### Target density of SrMnFeBiO6 (R3): determination of the strain along [0001] under uniaxial stress

Calculations with PBE in VASP determine the strain along [0001] under uniaxial stress at which the density of SrMnFeBiO6 (R3) comes to 7.04 g/cm³, within 0.01 g/cm³. The choice of setting is restricted to -4.5, -3, -1.5 and 0 %.

Starting at 0 % gives 6.98 g/cm³. So far the value is too low, and stretching a crystal usually lowers its density. This points to -1.5 %, which gives 7.04 g/cm³. The result is within the tolerance, so the search stops here, after two runs.